The task is to find, among 10 crystals that contain magnesium, a crystal with a minimum direct gap of 3.02 eV give or take 0.10 eV. We work through the candidates one by one, using HSE06@PBE in GPAW. For the geometry, we relied on structures that had already been relaxed with r2SCAN. Here is the mean atomic mass of each candidate, known before the search begins.

| candidate | mean atomic mass (u) |
|---|---|
| Mg4Te3Se (I-42m) | 69.9 |
| MgZn3O4 (P3m1) | 35.6 |
| Mg2SeS (P3m1) | 39.9 |
| MgS2 (R-3m) | 29.5 |
| MgTe2 (Pa-3) | 93.2 |
| MgCdSiGeO6 (R3) | 33.3 |
| MgZnSiO4 (C2/m) | 26.0 |
| MgZrO3 (R3c) | 32.7 |
| MgRh2O4 (spinel) | 42.0 |
| MgSnO2 (P2_1/m) | 43.8 |

Earlier results for crystals that contain magnesium show that those with a higher mean atomic mass mostly have a smaller minimum direct gap. We use this to guide the choice among the candidates. Starting with MgTe2, we find a minimum direct gap of 1.83 eV. We are too low, which points to a crystal with a lower mean atomic mass. With 69.9 u, Mg4Te3Se fits, and it gives 3.03 eV. This crystal matches the target of 3.02 eV, so the search ends after two runs.